The aim is to find the biaxial strain in the (0001) plane at which the volume per atom of AlBN2 (P3m1) reaches 7.75 Å³, within 0.02 Å³. This is determined by a series of PBEsol calculations in ABINIT 10.8.3. Calculations are available only at the following settings: -3.6, -2.4, -1.2 and 0 %.

The search begins at 0 %, where the result is 8.24 Å³. The result up to this point is too high. Given that stretching a crystal usually gives it more volume, the setting −1.2 % is examined next. It gives 8.08 Å³. A linear estimate from the last two runs places the target near −3.7 %. The closest setting available is −3.6 %, which yields 7.76 Å³. With 7.76 Å³ at −3.6 %, the target of 7.75 Å³ is met. The search required three runs.

For reference, all runs discussed so far are collected below, in chronological order.

\begin{tabular}{lr}
\hline
strain (\%) & volume per atom (Å³) \\
\hline
0 & 8.24 \\
-1.2 & 8.08 \\
-3.6 & 7.76 \\
\hline
\end{tabular}